Target: a strain normal to the plane of -0.8 % for SrZrAg2Sn2 (R3m), within 0.2 %. Setting to vary: biaxial strain in the (0001) plane. Each value is calculated with MACE-MPA-0 in MACE. The available settings are -1.6, -0.8, +0.8 and +1.6 %. No other values can be run.

The search begins at -1.6 %, where the value is 1.7 %.

The current result is too high. We know that a crystal that is stretched in a plane usually gets thinner across it. So we move to +0.8 %. The result there is -0.7 %.

This is within the tolerance. The search ends after two runs.